Screening crystals of space group Pm-3m for a target mean nearest-neighbour distance

This section reports on a search among 9 crystals of space group Pm-3m for one with a mean nearest-neighbour distance of 3.213 Å, with a tolerance of 0.040 Å. Each candidate is calculated in turn with LDA in CP2K.

The known values of mean atomic mass for the candidates are collected in the table below.

| candidate | mean atomic mass (u) |
|---|---|
| Al4Sb3As | 68.5 |
| Ge4SeS3 | 58.2 |
| Bi | 209.0 |
| Sn4SeS3 | 81.2 |
| Mg3NF3 | 20.6 |
| Ca3AsI3 | 82.3 |
| YGa3N4 | 44.3 |
| CaB6 | 15.0 |
| SnPb3S4 | 108.6 |

For crystals of space group Pm-3m, a higher mean atomic mass has mostly been accompanied by a larger mean nearest-neighbour distance in earlier results. This relation is used to direct the search.

1. The search started from Sn4SeS3, for which the calculated mean nearest-neighbour distance is 2.877 Å.
2. The result lies below the target. Accordingly, SnPb3S4 was selected, whose mean atomic mass of 108.6 u is higher. Its calculation yielded 2.888 Å.
3. The last result is too low, so a crystal with a higher mean atomic mass was taken next: Bi, with a mean atomic mass of 209.0 u. It gave 3.201 Å.

This crystal meets the requirement, and the search is accordingly closed.